Using PBEsol in Quantum ESPRESSO, I calculated the longitudinal speed of sound for one candidate at a time, to find which of 10 crystals that contain sodium reaches 4.047 km/s within 0.090 km/s. As a starting point, here are the volumes per atom of the candidates from earlier calculations.

| candidate | structure | volume per atom (Å³) |
|---|---|---|
| KNa3Cl4 | Pm-3m | 24.52 |
| NaP3 | R-3m | 30.42 |
| NaPN2 | I-42d | 10.86 |
| Na2TaNbO6 | R3 | 11.83 |
| NaSrP | half-Heusler | 28.30 |
| Na4H3Cl | Pm-3m | 17.25 |
| Na4ICl3 | Pm-3m | 25.31 |
| BaNaF3 | cubic perovskite | 14.89 |
| NaSbN2 | R-3m | 12.63 |
| Na2O | antifluorite | 13.98 |

To choose the next candidate, I relied on earlier results for crystals that contain sodium: those with a larger volume per atom mostly show a lower longitudinal speed of sound.

The first calculation, for NaSbN2, gave 6.036 km/s. Since this exceeds the target, I turned to a crystal with a larger volume per atom, namely Na4ICl3 (25.31 Å³), and obtained 3.804 km/s. From a linear estimate through the last two results, a volume per atom of about 23.93 Å³ would be needed. The nearest candidate left was KNa3Cl4, at 24.52 Å³, giving 4.398 km/s. I regret that the search ended without finding a crystal that meets the requirement. By the rule that guided it and by the results obtained, the volume per atom of the wanted crystal should fall between 24.52 Å³ and 25.31 Å³. No untried candidate lies in that interval. Of all the crystals computed, Na4ICl3 came closest, with 3.804 km/s.